Search over the share of Na replaced by Li for a specified band gap in NaBr (rock salt)

For NaBr (rock salt), we look for the share of Na replaced by Li giving a band gap of 4.38 eV, accepting results within 0.04 eV. The calculations use PBE in VASP 6.6.1. The permitted settings are fixed at 0, 25, 50, 75 and 100 %, and no other values can be requested.

We start at 0 %, which gives 4.06 eV. With the first run at the limit of the range giving too low a value, the remaining settings all lie on one side of it. Of these, 25 % is taken next. The result is 4.19 eV.

Drawing a straight line through the two most recent points suggests about 62 %. The closest setting that can be used is 50 %, yielding 4.36 eV. That is within the tolerance of the target value, and no further runs are needed.